We want the biaxial strain in the (001) plane that brings the density of PbTiO3 (P4mm) to 7.669 g/cm³, allowing 0.020 g/cm³ either way. Calculations with PBEsol in VASP 6.6.1 settle this. Calculations are only available at the following settings: -3.6, -2.4, -1.2 and 0 %.

Our first run is at 0 % and gives 7.989 g/cm³. A first run at the outermost setting gave a value that was too high. The only way to go from there is toward the other end, so we tried −2.4 % next and got 7.724 g/cm³. The direction was right, the distance too short. A run further along at −3.6 % gives 7.663 g/cm³. That falls within the tolerance, which finishes the search after three runs. For reference, interpolation between the runs gives about −3.48 % for exactly 7.669 g/cm³.

To keep things easy to follow, all runs are collected below in the order they were done.

```
strain (%),density (g/cm³)
0,7.989
-2.4,7.724
-3.6,7.663
```